The question here is at which biaxial strain in the (0001) plane the mean nearest-neighbour distance of WMoSe2S2 (P3m1) reaches 2.4303 Å, within 0.0010 Å. Calculations with LDA in SIESTA 5.4.2 are used to answer it. Calculations can be run only at the following settings: -4.5, -3, -1.5 and 0 %.

The first run, at 0 %, gives 2.4396 Å. The value so far is too high. Since stretching a crystal usually moves its atoms apart, the next run moves to -3 %, which gives 2.4224 Å. From the last two runs, a linear estimate places the target near -1.6 %. The run at -1.5 %, the nearest available setting, gives 2.4306 Å. The value falls within the tolerance of the target, which completes the search in three runs.